We sought the share of In replaced by Ga at which the density of In (I4/mmm) reaches 6.28 g/cm³ within 0.04 g/cm³, using HSE06 calculations in the unnamed code. Calculations are available only at the following settings: 0, 37.5, 50, 87.5 and 100 %.

The search started at 37.5 % with a result of 6.85 g/cm³. This lies above the target. A second run at 87.5 %, needed to determine the direction of change, yields 6.38 g/cm³. The straight line through the last two points meets the target at roughly 98 %. We therefore ran 100 %, the nearest available setting, and obtained 6.27 g/cm³. The result is within the tolerance, so no further runs were required.